**Looking among crystals of space group Pmn2_1 for one with a given transverse speed of sound**

The aim is to find, among 12 crystals of space group Pmn2_1, a crystal whose transverse speed of sound is 1.815 km/s to within 0.040 km/s. Each candidate is calculated in turn with SevenNet-0 using SevenNet 0.13.0. Here are the values of mean nearest-neighbour distance for the candidates, all from earlier calculations:

```
candidate,mean nearest-neighbour distance (Å)
ZnCd2TeSeS,2.5742
LiAgCl2,2.4493
AlCuTe2,2.5828
Mo2SiC,2.2208
PtIrSi2,2.4117
PbSO4,1.6615
In2AsP,2.5959
CoPtSiGe,2.3649
AlCuSe2,2.3711
TaNbO4,2.0037
NaBiSeS,2.8676
PtRuSiGe,2.4449
```

The choice of candidates is guided by earlier results for crystals of space group Pmn2_1, in which a larger mean nearest-neighbour distance has mostly gone together with a lower transverse speed of sound.

Starting with LiAgCl2, the calculation gives 1.366 km/s. That is too low, so the next candidate should have a mean nearest-neighbour distance that is smaller: Mo2SiC, with 2.2208 Å. It gives 2.511 km/s. A straight line through the last two results puts the target at a mean nearest-neighbour distance of about 2.3597 Å. Of the remaining candidates, CoPtSiGe comes closest at 2.3649 Å, and it gives 1.787 km/s. That matches the target of 1.815 km/s, and the search ends after three runs.